For Ti4AlCoN2 (P-6m2), the pressure is changed until the density is 5.164 g/cm³, within 0.008 g/cm³. All runs are done with r2SCAN in VASP. Only the values 0, 1.5, 3 and 4.5 GPa can be sampled in the calculations.

The starting point is 3 GPa. It gives 5.229 g/cm³. The value so far is too high. We know that pressure raises the density. The next run therefore used 0 GPa. It gave 5.148 g/cm³. The target lies between the results at 0 GPa and 3 GPa. The next run is at 1.5 GPa, between the two. It gives 5.189 g/cm³. The results for 0 GPa and 1.5 GPa lie on either side of the target of 5.164 g/cm³. These settings are neighbours. Neither is within the tolerance, so no setting fits. The nearest result is 5.148 g/cm³, from 0 GPa. Between the two, a straight line reaches the target at about 0.6 GPa.